# Progress report: biaxial strain in the (11-20) plane and the volume per atom of GaInO3 (R3c)

My target is a volume per atom of 11.05 Å³ for GaInO3 (R3c), with a tolerance of 0.02 Å³. I vary the biaxial strain in the (11-20) plane and calculate each setting with PET-MAD-S 1.6 in UPET. I have set up calculations at -1.6, -0.8, 0, +0.8 and +1.6 % only. Settings between these values are not possible.

I started at 0 %, which gives 10.99 Å³. The value so far was too low. Since stretching a crystal usually gives it more volume, I moved to +1.6 %, on the side this points to, and obtained 11.20 Å³.

A straight line through the last two runs reaches the target at about +0.46 %. The nearest available setting is +0.8 %, which gives 11.10 Å³. The results for 0 % and +0.8 %, two neighbouring settings, bracket the target of 11.05 Å³, but both are outside the tolerance, so the search ends without a match. My closest result is 11.10 Å³, for +0.8 %. A straight line between the two results meets the target at about +0.44 %.